# Exercise: adjusting the pressure to set the lattice parameter b of Co2NiRuSi8 (Cmmm)

We look for the pressure that brings the lattice parameter b of Co2NiRuSi8 (Cmmm) to 10.8841 Å, with a tolerance of 0.0090 Å, using PBEsol calculations in VASP 6.6.1. The set of available settings is limited to 0, 2.5, 5, 7.5 and 10 GPa.

Starting at 0 GPa, we obtain 10.9858 Å.

At this stage the value is too high. We know that pressure usually shortens the lattice parameters, so we move to 2.5 GPa and obtain 10.9342 Å.

A straight line through the last two runs reaches the target at about 4.9 GPa. The nearest available setting is 5 GPa, which gives 10.8865 Å.

That is within the tolerance, so the search finishes after three runs.